## Exercise: adjusting the pressure to set the volume per atom of TaWMo2Si4Ge4 (Imm2)

The task is to find the pressure at which TaWMo2Si4Ge4 (Imm2) has a volume per atom of 14.2 Å³, within 0.1 Å³. The calculations are carried out with MACE-MPA-0 in MACE 0.3.16. The set of available settings is limited to 0, 5, 10 and 20 GPa.

A first run at 20 GPa yields 13.5 Å³. At this stage the value is too low. We know that pressure lowers the volume per atom, so we move to 5 GPa and obtain 14.3 Å³. This is within the tolerance, so the search stops here. For exactly 14.2 Å³, interpolation between the runs gives about 6.88 GPa.